# Which of the films with (10-10) faces has the wanted electron affinity

There are 12 films with (10-10) faces to choose from. The aim is an electron affinity of 2.632 eV, within 0.100 eV. Candidates are calculated one after the other with r2SCAN in GPAW.

The band gap of every candidate is known from earlier calculations. It is shown below.

```json
[
  {"candidate": "CdS(10-10)", "crystal structure": "NiAs type", "film": "13.2 Å", "band gap (eV)": 0.996},
  {"candidate": "AlN(10-10)", "crystal structure": "wurtzite", "film": "10.8 Å", "band gap (eV)": 3.211},
  {"candidate": "CdPbSe2(10-10)", "crystal structure": "P6_3mc", "film": "11.0 Å", "band gap (eV)": 1.677},
  {"candidate": "Ga6SbAs5(10-10)", "crystal structure": "P31m", "film": "12.1 Å", "band gap (eV)": 1.326},
  {"candidate": "KAlMo2O8(10-10)", "crystal structure": "P-3m1", "film": "4.9 Å", "band gap (eV)": 0.530},
  {"candidate": "Cd2SeS(10-10)", "crystal structure": "P6_3mc", "film": "7.3 Å", "band gap (eV)": 1.451},
  {"candidate": "SiC(10-10)", "crystal structure": "P6_3mc", "film": "5.4 Å, H-capped", "band gap (eV)": 3.611},
  {"candidate": "CdCN2(10-10)", "crystal structure": "R-3m", "film": "6.1 Å", "band gap (eV)": 0.802},
  {"candidate": "InN(10-10)", "crystal structure": "wurtzite", "film": "9.2 Å", "band gap (eV)": 0.459},
  {"candidate": "Pb6Te5Se(10-10)", "crystal structure": "P-3m1", "film": "11.7 Å", "band gap (eV)": 0.711},
  {"candidate": "GeSn(10-10)", "crystal structure": "wurtzite", "film": "3.7 Å, H-capped", "band gap (eV)": 1.592},
  {"candidate": "HgTe(10-10)", "crystal structure": "wurtzite", "film": "12.0 Å", "band gap (eV)": 0.690}
]
```

Earlier results for films with (10-10) faces show a pattern. Those with a larger band gap mostly have a smaller electron affinity. This guides our choice among them. CdS(10-10) is the first candidate. It gives an electron affinity of 4.999 eV. This result is too high. A crystal with a larger band gap is tried next. That is AlN(10-10), with a band gap of 3.211 eV. It gives 2.608 eV. This crystal meets the target within the tolerance. No further candidates are needed.